**Tuning the in-plane stress of C (diamond) by biaxial strain in the (111) plane**

At which biaxial strain in the (111) plane does the in-plane stress of C (diamond) reach 16.323 GPa, within 3.000 GPa? This is answered here by calculations with GFN1-xTB in tblite 0.8.0. For reference, the available settings are -2.4, -1.2, +1.2 and +2.4 %, and no others.

The search starts at +2.4 %, with a result of 30.949 GPa. The value so far is too high. Since more stretching needs more tensile stress, the next run moves to -1.2 %, which gives -18.056 GPa. A linear estimate based on the two most recent runs points to about +1.3 %. Running at the nearest setting, +1.2 %, gives 16.274 GPa. The result meets the target within the tolerance, which ends the search after three runs.

The table below lists every run described above, in the order in which they were made.

```
strain (%)  in-plane stress (GPa)
2.4                        30.949
-1.2                      -18.056
1.2                        16.274
```